The target is a Young's modulus of 82 GPa, with a tolerance of 8 GPa. We compute candidates from 13 crystals that contain aluminium one after the other, using PBEsol in VASP. The table below lists the volume per atom of each candidate from earlier calculations.

| candidate | volume per atom (Å³) |
|---|---|
| Al4CuPt (P4/mmm) | 16.674 |
| Al4Sb2AsP (Cm) | 25.209 |
| AlGaH6 (Imma) | 11.843 |
| AlGa2F9 (P-3m1) | 12.894 |
| AlCoCu2 (P4/mmm) | 11.424 |
| ScAl3Ir4 (Im-3m) | 14.041 |
| Al2InSb2As (Cm) | 28.622 |
| MgAl4HgO8 (F-43m) | 10.235 |
| AlGaIn2As4 (P3m1) | 25.457 |
| Al2GaInSb4 (P-42m) | 30.369 |
| Al3GaInAs5 (Imm2) | 23.862 |
| ZnAlGaSiAs4 (I-4) | 22.095 |
| Al3CuRu2 (Cmmm) | 13.055 |

Among crystals that contain aluminium, a larger volume per atom has mostly gone together with a lower Young's modulus in earlier results, and the search makes use of this.

For ScAl3Ir4, the first candidate, we obtain a Young's modulus of 294 GPa. This is too high, so we take a crystal with a larger volume per atom next: Al2GaInSb4, whose volume per atom is 30.369 Å³. It gives 68 GPa. Drawing a straight line through the last two results, we expect the target at a volume per atom of about 29.358 Å³. The nearest candidate left is Al2InSb2As (28.622 Å³), which yields 72 GPa. From a linear estimate through the last two points, the target lies at a volume per atom of about 24.255 Å³. Al3GaInAs5, at 23.862 Å³, comes closest and returns 94 GPa. A straight line through the two latest results points to a volume per atom near 26.458 Å³. Of the candidates left, AlGaIn2As4 (25.457 Å³) fits best. It gives 79 GPa. This crystal is the one the search looks for, and the search ends after five runs.